We have 14 selenium-doped crystals and want one with a maximum gap near the Fermi level of 1.260 eV, give or take 0.050 eV. The maximum gap near the Fermi level is calculated with LDA, using CP2K, for one crystal at a time. Earlier calculations provide the change in volume per atom for all candidates, listed here.

| candidate | crystal structure | defect | change in volume (%) |
|---|---|---|---|
| ZnS | zinc blende | Se-doped, cell of 32 atoms | 1.0 |
| AlAs | wurtzite | Se-doped, cell of 36 atoms | 0.2 |
| InN | wurtzite | Se-doped, cell of 48 atoms | 0.2 |
| GeBi3SbTe7 | P3m1 | Se-doped, cell of 36 atoms | −0.8 |
| SiPCl | Cc | Se-doped, cell of 30 atoms | −3.5 |
| ZrPCl | P3m1 | Se-doped, +0.8% biaxial strain in the (0001) plane, cell of 27 atoms | −1.1 |
| Al5InSb6 | Pm | Se-doped, cell of 24 atoms | −1.1 |
| GeTe | R3m | Se-doped, cell of 32 atoms | −0.9 |
| SnS2 | CdI2 type | Se-doped, cell of 27 atoms | 1.0 |
| BiSBr | Pnma | Se-doped, cell of 24 atoms | −0.3 |
| Al2SbAs | R3m | Se-doped, cell of 28 atoms | −1.7 |
| Ge4SnTe4S | R3m | Se-doped, cell of 30 atoms | −1.0 |
| GaP | zinc blende | Se-doped, cell of 32 atoms | 1.1 |
| Cu3TeS3Cl | R3m | Se-doped, cell of 32 atoms | 0.2 |

Earlier results for selenium-doped crystals suggest a trend: a larger change in volume per atom usually comes with a larger maximum gap near the Fermi level. The choice of candidates follows this trend.

Our first calculation is for Se-doped GeBi3SbTe7, with a result of 0.228 eV.

Since we are below the target, we move to a larger change in volume per atom. The candidate is Se-doped GaP (1.1 %), and it gives 1.282 eV.

So this crystal fits the target within the tolerance, and we stop here.